MnFe2 (CdI2 type): finding the biaxial strain in the (0001) plane that gives a chosen mean nearest-neighbour distance

Which biaxial strain in the (0001) plane gives MnFe2 (CdI2 type) a mean nearest-neighbour distance of 2.3740 Å, within 0.0070 Å? To find out, we ran r2SCAN calculations in VASP at several settings. The calculations are restricted to the following settings: -4.5, -3, -1.5 and 0 %.

A first calculation at 0 % gives a value of 2.4223 Å. With the value too high, the choice of the next setting follows from the fact that stretching a crystal usually moves its atoms apart. Accordingly, -3 % is tried next, and it yields 2.3541 Å.

Based on a linear estimate through the last two runs, the target should lie at about -2.1 %. At -1.5 %, the nearest available setting, the result is 2.3905 Å. No setting among those available is within the tolerance. The results for the neighbouring settings -3 % and -1.5 % enclose the target of 2.3740 Å, and the nearer one is -1.5 % with 2.3905 Å. If the result varies linearly between them, the target corresponds to about -2.2 %.